Which of 12 crystals of space group P31m has a longitudinal speed of sound of 11.571 km/s, within 0.200 km/s? Calculations with GFN1-xTB in tblite 0.8.0 answer this, one candidate at a time.

For each of the candidates, the mean nearest-neighbour distance has been determined in previous calculations. The values are as follows.

| candidate | mean nearest-neighbour distance (Å) |
|---|---|
| In6As3P2N | 2.4468 |
| B6As5N | 1.8523 |
| Al5GaAs3P3 | 2.3918 |
| Al6As3P2N | 2.2230 |
| In6P5N | 2.4535 |
| Cu6BrCl5 | 2.3914 |
| Al3GaIn2P6 | 2.4275 |
| B6P5N | 1.8188 |
| AlGa2In3P6 | 2.4352 |
| Al5GaP6 | 2.4037 |
| Si6GeSn5 | 2.4664 |
| Si2GeSn | 2.4593 |

Earlier results for crystals of space group P31m show that those with a larger mean nearest-neighbour distance mostly have a lower longitudinal speed of sound. This guides the choice among the candidates.

For the first candidate, In6As3P2N, the longitudinal speed of sound is found to be 3.900 km/s.

To raise the result, a crystal with a smaller mean nearest-neighbour distance is chosen, namely B6P5N at 1.8188 Å, and it yields 11.467 km/s.

The value lies within the tolerance, so this is the crystal the search was meant to find.